### Finding the biaxial strain in the (0001) plane that gives AlGaCu2O4 (P-3m1) the wanted maximum zone-centre phonon frequency without LO shift

For AlGaCu2O4 (P-3m1), we search for the biaxial strain in the (0001) plane that gives a maximum zone-centre phonon frequency without LO shift of 776.98 cm⁻¹ within 0.90 cm⁻¹, calculating each setting with r2SCAN in the unnamed code. Keep in mind that calculations are available only at 0, +1, +2 and +3 %, so the answer has to be one of these settings.

At +2 %, the first calculation yields 781.42 cm⁻¹. Since the result lies above the target and a single run shows no trend, we add a run at 0 %. It gives 794.61 cm⁻¹.

Fitting a straight line to the last two results suggests +2.7 %. Rounding to the nearest available setting, we run +3 % and get 776.50 cm⁻¹. This meets the target of 776.98 cm⁻¹ within the tolerance, so no further runs are needed.